A search was made for the pressure that brought the lattice parameter c of Al4SbAsP2 (Pmm2) to 5.737 Å, within 0.007 Å, using calculations with PBE in VASP 6.6.1. Runs were possible only at the following settings: 0, 1.5, 3 and 6 GPa.

A first calculation was carried out at 6 GPa and gave 5.588 Å.

The current value was too low, and because pressure usually shortens the lattice parameters, the search turned to the side this implied. At 1.5 GPa the result was 5.693 Å.

From a linear estimate based on the last two runs, the target was expected at about -0.4 GPa. The next run, at 0 GPa, gave 5.734 Å.

The value was within the tolerance, so the search concluded after three runs.

The runs described above are listed below in the order in which they were made.

```
pressure (GPa)	c (Å)
6	5.588
1.5	5.693
0	5.734
```